We looked for a crystal among 10 crystals that contain aluminium whose formation energy is -1.086 eV/atom, with a tolerance of 0.090 eV/atom. Each candidate was calculated in turn with MACE-MPA-0+D3(BJ) in MACE. To guide the search, the table shows the known mean atomic mass of each candidate.

```
candidate       structure  mean atomic mass (u)
AlGa3SbAs3            R3m                 72.83
Al5GaN6              P3m1                 24.06
AlGaO3                R32                 28.94
Al3In3Sb2AsP3        P31m                 69.73
CaAlGa3O7              P1                 32.35
ScAl2Ga2In3O12         R3                 38.74
YAl2N3               P3m1                 30.82
AlGaIn2S6           P-6m2                 51.87
Al3GaIn2N6           P31m                 38.70
Al4GaSb4P             R3m                 69.57
```

Our choice was guided by earlier results for crystals that contain aluminium, where those with a higher mean atomic mass mostly also have a higher formation energy. We started with Al4GaSb4P, which gives -0.137 eV/atom. This is too high, so next we tried a crystal with a lower mean atomic mass: AlGaIn2S6, whose mean atomic mass is 51.87 u. It gives -0.756 eV/atom. The linear estimate from the last two results is a mean atomic mass of about 42.43 u. We chose ScAl2Ga2In3O12, the nearest of those left at 38.74 u, and got -2.441 eV/atom. In the end the search came up empty. To hit -1.086 eV/atom, we would need a crystal whose mean atomic mass is between 38.74 u and 51.87 u, going by the trend in our results and the rule we followed. There is no untried candidate in that range, so we stopped after three runs. The closest value we saw was -0.756 eV/atom, for AlGaIn2S6.